## Screening of crystals of space group I-4 for band gap

Calculations with HSE06@PBE in GPAW are used to search 10 crystals of space group I-4 for a band gap of 0.890 eV, within 0.100 eV. One candidate is calculated at a time. The geometries were taken from an earlier relaxation with PBEsol. Known values of the mean atomic mass for the candidates are as follows.

```
candidate   mean atomic mass (u)
Ga4InAs5                    76.8
HfC5N8                      25.0
Al4GaAsP4                   37.6
Al5SbP4                     38.1
MgIn2GeN4                   47.8
HfGe5N8                     46.7
AlIn4SbP4                   73.2
InCdSbS4                    68.2
ZrSiGeSnO8                  36.6
HfSi5N8                     30.8
```

Within crystals of space group I-4, earlier results show a smaller band gap for most of those with a higher mean atomic mass. This serves as a guide in choosing among the candidates.

Starting with MgIn2GeN4, the calculation yields a band gap of 1.925 eV.

To lower the result, the next crystal has a higher mean atomic mass: InCdSbS4, at 68.2 u. Its calculation gives 1.366 eV.

With the result too high, a candidate with a higher mean atomic mass is selected, namely Ga4InAs5 at 76.8 u. It yields 0.912 eV.

This crystal meets the target of 0.890 eV within the tolerance and is the one sought.